The question is at which share of Mg replaced by Pb the lattice parameter c of Mg2Au3 (P-3m1) comes to 5.634 Å, within 0.005 Å. It was answered by calculations with PBEsol using VASP 6.6.1. Calculations can be performed only at the following settings: 0, 8.33, 16.67 and 25 %.

Initially, a value of 5.654 Å was obtained at 16.67 %. As the value was too high and the direction of change was not yet known, a second run was made at 25 %. It gave 5.704 Å.

The change moved away from the target. A run at 8.33 %, on the opposite side, gave 5.637 Å. This result is within the tolerance, so the search was concluded.